For AlAg (Cmmm), I want the pressure that puts the lattice parameter c at 4.60 Å, within 0.01 Å. The runs use r2SCAN in VASP. The available settings are 0, 2.5, 5 and 10 GPa, and I have no runs between them.

I start at 10 GPa, which gives 4.48 Å. The last result was too low. Since pressure usually shortens the lattice parameters, the target lies toward 2.5 GPa, and that run gave 4.56 Å.

From a straight line through the last two points, the target should lie at about -1.3 GPa. The closest setting I can use is 0 GPa, and it gives 4.60 Å. The run at 0 GPa gives 4.60 Å and meets the target of 4.60 Å, after three runs in all.